Calculations with LDA, performed in VASP, are used to determine the biaxial strain in the (001) plane at which ZnS (zinc blende) attains a volume per atom of 18.66 Å³, to within 0.03 Å³. The set of settings at which calculations were possible is limited to -2, -1, 0, +1 and +2 %.

At +2 %, the initial run yields 18.93 Å³.

The value obtained so far is too high. Since stretching a crystal usually gives it more volume, the next run uses 0 %, which gives 18.66 Å³.

The target is thus reached within the tolerance, and the search ends here.